### Which biaxial strain in its plane gives NbWS4 (single layer) the wanted maximum zone-centre phonon frequency without LO shift

This exercise finds the biaxial strain in its plane giving NbWS4 (single layer) a maximum zone-centre phonon frequency without LO shift of 404.03 cm⁻¹, within 1.00 cm⁻¹. All runs are PBE calculations in the unnamed plane-wave code. Only the settings -1.5, 0, +1.5 and +3 % are available for runs.

The first run, at 0 %, gives 389.81 cm⁻¹. The result falls short of the target. A second run at +3 % is needed to see the trend, and it yields 378.00 cm⁻¹. The wrong direction was taken. On the other side, at -1.5 %, the result is 403.98 cm⁻¹. This meets the target of 404.03 cm⁻¹ within the tolerance, and the search stops.